At which biaxial strain in the (0001) plane does C (P6_3/mmc) reach a density of 2.24 g/cm³, within 0.01 g/cm³? rev-vdW-DF2 calculations in VASP answer this. The available settings are -1.2, 0, +1.2 and +2.4 %, and no others.

First, at -1.2 %, the result is 2.35 g/cm³. Because stretching a crystal usually lowers its density, a value that is too high calls for 0 %. Result: 2.29 g/cm³. A linear estimate puts the target at about +1.0 %, so +1.2 % is next and gives 2.23 g/cm³. This matches 2.24 g/cm³ within the tolerance. The search ends after three runs.

The table lists every run above in order of execution.

```
strain (%),density (g/cm³)
-1.2,2.35
0,2.29
1.2,2.23
```